Tuning the minimum direct gap of BaZrS3 (Pnma) by biaxial strain in the (010) plane

For BaZrS3 (Pnma), the biaxial strain in the (010) plane is sought at which the minimum direct gap comes to 0.87 eV, with a tolerance of 0.03 eV. Each run uses PBE as implemented in CP2K 2026.2. The available runs are restricted to the settings -4.5, -3, -1.5 and 0 %.

The search starts at 0 %, where the result is 1.06 eV. Because the initial run was made at the extreme setting and its value was too high, the search could continue in one direction only. At −1.5 % the value is 0.98 eV.

The last two results, joined by a straight line, reach the target at roughly −3.6 %. At −3 %, the nearest available setting, the result is 0.85 eV. This lies within the tolerance, and the search is complete after three runs.

A record of all runs, in the sequence performed, is given in the table below.

```json
[
  {"strain (%)": 0, "minimum direct gap (eV)": 1.06},
  {"strain (%)": -1.5, "minimum direct gap (eV)": 0.98},
  {"strain (%)": -3, "minimum direct gap (eV)": 0.85}
]
```